The question is which of 11 crystals that contain phosphorus has a volume per atom of 15.01 Å³, within 0.50 Å³. I calculate the volume per atom with PBE in VASP 6.6.1, one candidate at a time.

Here is the known mean atomic mass of every candidate.

```
candidate,structure,mean atomic mass (u)
B6Sb2P3N,P3m1,34.6
Sr4Pd8BiSbAs4P2,I4mm,94.7
Al5In3As4P4,P1,56.4
Al3InAs2P2,P1,50.9
ZnGeAsP,R3m,61.0
AlGa3SbAs2P,Cm,67.3
NiWP8,P-31c,49.0
AlIn4P2N3,R3m,59.0
LiPO2,R-3m,17.5
Ga5InSb3As2P,Cm,84.1
Ga3InP4,P3m1,56.0
```

Earlier results for crystals that contain phosphorus show that those with a higher mean atomic mass mostly have a larger volume per atom, and I use that to guide the choice.

Al5In3As4P4 goes first, at 24.12 Å³. Too high, so I move to a lower mean atomic mass. LiPO2 has 17.5 u and comes out at 9.88 Å³. From the last two results, a straight line gives about 31.5 u for the mean atomic mass. I take B6Sb2P3N (34.6 u), the nearest candidate left, and get 13.04 Å³. A straight line through the last two results puts the target at a mean atomic mass of about 45.3 u. Of the crystals left, NiWP8 comes nearest (49.0 u), and it gives 14.83 Å³. This lies within the tolerance, so the search ends with this crystal after four runs.